### The biaxial strain in the (100) plane needed for a target strain normal to the plane in Pt5RuSiGe2 (Pm)

For Pt5RuSiGe2 (Pm) we search for the biaxial strain in the (100) plane that gives a strain normal to the plane of −1.6 % within 0.3 %. Each run is a PBE calculation in Quantum ESPRESSO. Runs are possible only at -2, -1, +1 and +2 %.

Starting point: −2 %, which gives 3.0 %.

The value so far is too high. Since a crystal that is stretched in a plane usually gets thinner across it, the next setting to try is +1 %, which gives −1.5 %.

This is within the tolerance, and the search is complete after two runs.